Which strain along [001] under uniaxial stress brings the birefringence of AlCuS2 (I-42d) to 0.0008, within 0.0020? PBEsol calculations in the unnamed code give the answer. Settings are limited to 0, +1, +2 and +3 %.

At +3 %, the first run gives 0.0328.

Because the first run already sits at the end of the available range and its result is too high, the search continues on the one remaining side with +1 %, which yields 0.0008. With this result inside the tolerance, the search is complete.